There are 10 crystals that contain sulfur to choose from. We want one whose shear modulus is 18.45 GPa, within 0.30 GPa, and we calculate one candidate at a time with SevenNet-l3i5 in SevenNet. Earlier calculations provide a useful starting point. The table lists the volume per atom of every candidate.

```
candidate   structure  volume per atom (Å³)
Zn4TeSe2S       P-42m                24.174
CuAgGeS3           Cm                20.755
CuAgAs2S2      Pmn2_1                21.938
Mg2Hg3S5         Imm2                25.492
TaPb2BiS6        C2/m                25.593
Al2TeSeS           Cc                28.338
Na3NbS4         P-43m                41.267
Zn5Te4S           R3m                27.716
Sn4Se5S3           Cm                27.015
CsHf2AlS5O       Amm2                23.787
```

Among crystals that contain sulfur, a larger volume per atom has mostly gone with a lower shear modulus in earlier results. This helps us decide which candidate to try. The search opens with CuAgAs2S2, whose shear modulus turns out to be 16.33 GPa. We are below the target, so the next crystal should have a smaller volume per atom. CuAgGeS3 fits, with 20.755 Å³, and gives 18.49 GPa. This is within the tolerance of the target, so this crystal is the one we were looking for.